# Finding the biaxial strain in the (10-10) plane that gives Mg (hcp) a chosen mean nearest-neighbour distance

The mean nearest-neighbour distance of Mg (hcp) is to be brought to 3.1270 Å, within 0.0010 Å, by a suitable choice of biaxial strain in the (10-10) plane. The calculations use PBEsol in Quantum ESPRESSO. For this question the available settings are 0, +1.5, +3 and +4.5 %. No other values can be computed.

Starting at 0 %, the calculation gives 3.1553 Å. The search began at the edge of the available settings, where the result came out too high. This leaves one direction open, and the run with +1.5 % gives 3.1465 Å. A straight line through the last two runs reaches the target at about +4.8 %. The nearest available setting is +4.5 %, which gives 3.1269 Å. Since this falls within the tolerance, the search is complete after three runs.